Calculations with LDA, performed in VASP for one candidate at a time, are used to find which of 13 films with (11-20) faces that contain nitrogen has a minimum direct gap of 1.39 eV to within 0.06 eV.

For each candidate, the mean nearest-neighbour distance is available from earlier calculations. The values are as follows.

```
candidate	crystal structure	film	mean nearest-neighbour distance (Å)
GaInAsN(11-20)	R3m	3.6 Å	2.067
AlGaPN(11-20)	P3m1	8.6 Å	2.016
Al2Ga2In2As5N(11-20)	–	8 Å, N at the surface	2.278
Sc2InN3(11-20)	P3m1	5.2 Å	2.023
InAlN2(11-20)	P3m1	9.8 Å	1.908
In3As2N(11-20)	P3m1	6.0 Å	2.353
AlInSbN(11-20)	R3m	3.8 Å	2.061
GaAlN2(11-20)	P3m1	6.2 Å	1.833
B2PN(11-20)	R3m	5.8 Å	1.563
Ga3As2N(11-20)	P3m1	7.4 Å	2.150
ScAlN2(11-20)	P-6m2	5.2 Å	1.946
ZnSiN2(11-20)	R3m	4.5 Å	1.731
BN(11-20)	wurtzite	3.8 Å	1.448
```

Since earlier results for films with (11-20) faces that contain nitrogen show a smaller minimum direct gap mostly where the mean nearest-neighbour distance is larger, the candidates are chosen with this in view. For BN(11-20), the first candidate, the minimum direct gap comes out as 2.61 eV. This is too high, so a crystal with a larger mean nearest-neighbour distance is taken next. The choice is AlGaPN(11-20), with a mean nearest-neighbour distance of 2.016 Å, and it gives 1.18 eV. A linear estimate from the last two results places the target near a mean nearest-neighbour distance of 1.933 Å. The nearest remaining candidate is ScAlN2(11-20), with 1.946 Å, which yields 1.01 eV. The result for ScAlN2(11-20) moved away from the target, contrary to the rule of thumb. The mean nearest-neighbour distance is evidently not the only factor, and the search continues. As the result falls short of the target, the next candidate should have a smaller mean nearest-neighbour distance. ZnSiN2(11-20), at 1.731 Å, is chosen and yields 1.41 eV. It is thus the crystal that was sought, and the search ends here.